Finding the pressure that gives Li2Se (antifluorite) its target lattice parameter a

At which pressure does the lattice parameter a of Li2Se (antifluorite) hit 5.88 Å, within 0.01 Å? We find out by running r2SCAN+D4 calculations in VASP. We can run the calculations at 0, 1.5, 3 and 6 GPa and at no other settings.

The first run, at 0 GPa, gives 5.96 Å. So far the result is too high. We know that pressure usually shortens the lattice parameters, so that points to 1.5 GPa as the next setting. It gives 5.88 Å. Good enough: it is inside the tolerance band around 5.88 Å, so no further runs are needed.